Looking through crystals that contain ruthenium for the right density

In this example we search 13 crystals that contain ruthenium for one with a density of 9.7 g/cm³, within 0.3 g/cm³. Each candidate's density is calculated in turn with PET-OMat-S in UPET.

Before we start, here is the mean atomic mass of each candidate, which is known in advance.

\begin{tabular}{lr}
\hline
candidate & mean atomic mass (u) \\
\hline
CdNi2Ru (Heusler) & 82.72 \\
Al8CoNiPt2Ru4 (I4/mmm) & 70.50 \\
K2RuBr3Cl3 (R3m) & 58.37 \\
Co3RhRu2 (P3m1) & 80.31 \\
Co2Ni2RuSi10 (R3m) & 41.14 \\
TaNbIrRu5 (Pmm2) & 121.43 \\
RuWO5 (I4mm) & 52.13 \\
Al4Co2RhRu (Pmm2) & 53.72 \\
Nb2RuWO8 (Cmm2) & 49.89 \\
Ru6GeSn (R-3m) & 99.72 \\
NiPtRu2 (P4/mmm) & 113.98 \\
Ru3Ge2 (P-6m2) & 89.69 \\
RuSi2 (P4/mmm) & 52.41 \\
\hline
\end{tabular}

In earlier results for crystals that contain ruthenium, the mean atomic mass and the density mostly rise together, with a higher mean atomic mass going with a higher density. This tells us which candidate to pick.

1. We start with K2RuBr3Cl3, whose density comes out as 3.2 g/cm³.
2. Too low. Following the rule of thumb, we move to a higher mean atomic mass and try NiPtRu2 (113.98 u), which gives 13.9 g/cm³.
3. The last two results define a straight line that reaches the target at a mean atomic mass of about 92.15 u. Ru3Ge2, with 89.69 u, is the closest of the remaining crystals, and it gives 9.4 g/cm³.

With 9.4 g/cm³, Ru3Ge2 is close enough to 9.7 g/cm³, so we can stop here.